# Biaxial strain in the (0001) plane needed for a chosen band gap in GaIn3Se3S (P3m1)

At what biaxial strain in the (0001) plane does the band gap of GaIn3Se3S (P3m1) reach 1.152 eV, within 0.040 eV? Calculations with HSE06 in PySCF 2.15.1 were used to find out. The crystal structures were relaxed beforehand with r2SCAN+D3(BJ), a different method from the one used for the values here. Bear in mind that we can only look at -2, -1, 0, +1 and +2 %, since those are the settings for which runs can be done here.

At −2 %, the starting point, the result is 1.594 eV.

The first run sat at one end of the available settings and its value came out too high. That leaves only the settings on one side, so the next run uses 0 %, which gives 1.164 eV. That is close enough to the target of 1.152 eV, and the search ends.